### Tuning the maximum gap near the Fermi level of Ga2O3 (C2/m) through the share of Ga replaced by Sn

The question is at what share of Ga replaced by Sn the maximum gap near the Fermi level of Ga2O3 (C2/m) equals 1.710 eV, give or take 0.090 eV. Each run is a TPSS calculation in VASP 6.6.1. Relaxation of the structures was done separately, with r2SCAN. The available settings are 0, 8.33, 12.5 and 25 %, and no others.

We start at 12.5 % and get 1.368 eV. That is too low. One run alone does not tell which way to go, so the next is at 8.33 %. It gives 1.708 eV. That is within the tolerance, so the search stops here.